Out of 12 films that contain aluminium, which one has an electron affinity of 3.933 eV, to within 0.060 eV? I calculated the candidates one by one with PBE in Quantum ESPRESSO.

The band gap values below come from earlier calculations, one for each candidate.

```
candidate            crystal structure                     film  band gap (eV)
Al4InN5(10-10)                       –  14 Å, In at the surface           0.71
AlGaBiSb(11-20)                      –   9 Å, Bi at the surface           0.57
AlInO3(11-20)                      R3m                    9.8 Å           1.31
Al2SeS(100)                     Pmn2_1                    7.5 Å           1.28
Al3Ga3Bi2SbAs3(010)                 Cm                    6.4 Å           0.17
Al3Ga2AsP4(11-20)                  R3m                    5.9 Å           0.46
AlGaIn2N4(11-20)                  P3m1                    5.1 Å           0.59
Al3GaIn2N6(10-10)                 P31m                    4.9 Å           0.74
Al2CS(11-20)                      P3m1                    6.9 Å           1.51
Al4N3F3(100)                        C2                   16.4 Å           1.61
Al2Ga3SbN6(100)                      –  10 Å, Sb at the surface           2.24
GaAlN2(100)                          –  10 Å, Al at the surface           2.33
```

Among films that contain aluminium, the earlier results show a trend: a larger band gap mostly comes with a smaller electron affinity. This tells us where to look.

1. For the first calculation I took Al3GaIn2N6(10-10). The result is 4.207 eV.
2. The value is above the target. A crystal with a larger band gap is needed, so I took Al2SeS(100) (band gap of 1.28 eV), and it gives 3.985 eV.

That is within tolerance, so this crystal is the answer to the search.